Target: a band gap of 1.8 eV (within 0.1 eV) among 9 crystals that contain cadmium. Candidates are calculated one at a time with LDA using Quantum ESPRESSO. The crystal structures were relaxed beforehand with r2SCAN.

Candidates listed with their known mean atomic mass:

\begin{tabular}{lrr}
\hline
candidate & structure & mean atomic mass (u) \\
\hline
Mg3CdSeS3 & Amm2 & 45.1 \\
ZnCd2HgS4 & Pm & 77.4 \\
Li2InCd & F-43m & 60.3 \\
CdSnAsP & R3m & 84.3 \\
Zr10ZnCdPb6 & P-31m & 129.6 \\
CdTiO3 & R-3 & 41.7 \\
ZnCd3Se2S2 & Pmm2 & 78.1 \\
Cd4Hg2SeS5 & P3m1 & 90.8 \\
Ga4CdAs4S & R3m & 72.3 \\
\hline
\end{tabular}

In earlier results for crystals that contain cadmium, those whose mean atomic mass is higher mostly have a smaller band gap. The selection follows this rule, restricted to crystals that contain cadmium.

ZnCd3Se2S2 comes first and gives 0.6 eV. The result falls short of the target. Next is Mg3CdSeS3, whose mean atomic mass is lower at 45.1 u, and it gives 1.7 eV. With this result the crystal meets the target of 1.8 eV, after two runs in all.